The aim is to find the biaxial strain in the (110) plane at which the mean nearest-neighbour distance of CuAg3I4 (P-43m) reaches 2.7382 Å, within 0.0010 Å. This is determined with MACE-MPA-0 calculations in MACE. Runs are available at 0, +0.8, +1.6 and +2.4 % and at no intermediate or further settings.

A first run at 0 % results in 2.7317 Å. Because stretching a crystal usually moves its atoms apart, a value that is too low indicates which side to search. The next setting was +0.8 %, and the result was 2.7376 Å. This is within the tolerance, so the search ends after two runs.